### Screening crystals that contain copper by electron mean free path at 300 K

Which of 8 crystals that contain copper has an electron mean free path at 300 K of 5.0 nm, within 0.3 nm? We calculated the electron mean free path at 300 K for one candidate at a time with PBEsol in the unnamed code.

For each candidate, the Drude plasma energy from earlier calculations is as follows:

| candidate | Drude plasma energy (eV) |
|---|---|
| BaNiCu2 (R3m) | 4.63 |
| Cu5Sn (C2) | 6.75 |
| Cu2AgIr (I-4m2) | 3.03 |
| TiCu4Ir (F-43m) | 3.21 |
| CuAgIrRu (P4mm) | 5.04 |
| Ta2CuRu (P4mm) | 3.92 |
| TaAlCoCu (P4mm) | 4.61 |
| Zr2CuSb3 (P-4m2) | 3.51 |

Among earlier results for crystals that contain copper, those with a higher Drude plasma energy mostly have a longer electron mean free path at 300 K, which guides the choice here.

The first candidate is TaAlCoCu, with an electron mean free path at 300 K of 6.8 nm. Above the target, hence a lower Drude plasma energy: Ta2CuRu, with 3.92 eV, gives 7.1 nm. With Ta2CuRu the result drifted away from the target, against expectation from the Drude plasma energy. So the Drude plasma energy is not all that counts, and we went on. We are above the target, so the next crystal should have a lower Drude plasma energy. Zr2CuSb3 fits, with 3.51 eV, and gives 5.0 nm. That identifies the crystal sought, and no further candidates are needed.